### The band gap of BN (P6_3/mmc) as a function of biaxial strain in the (0001) plane, with a search for a target value

For BN (P6_3/mmc), I want the biaxial strain in the (0001) plane that puts the band gap at 3.53 eV, within 0.02 eV. The runs use LDA in SIESTA. I could only run the calculations at -4.5, -3, -1.5 and 0 %.

Starting at 0 %, I get 3.13 eV. The first run uses the setting at one end of the range and gives a value that is too low. Only settings on one side remain, so −3 % comes next. It gives 3.39 eV. A linear estimate gives about −4.6 %. The nearest setting to that is −4.5 %, where the result is 3.52 eV. That is close enough to the target of 3.53 eV, and the search ends here.

The following table gives every run from the steps above, listed in the order I ran them.

| strain (%) | band gap (eV) |
|---|---|
| 0 | 3.13 |
| −3 | 3.39 |
| −4.5 | 3.52 |